At which biaxial strain in the (100) plane does the mean nearest-neighbour distance of Mg2SiSnAs4 (I-4) come to 2.4534 Å, within 0.0010 Å? We settle this by calculations with PET-MAD-S 1.6 in UPET. Calculations are available only at the following settings: -2, -1, 0, +1 and +2 %.

The search opens with a run at 0 %, which gives 2.4615 Å.

With the result too high, we can rely on a simple physical fact: stretching a crystal usually moves its atoms apart. The setting that this suggests next is -1 %, and it gives 2.4537 Å. The result lies within the tolerance of the target value, so no further runs are needed.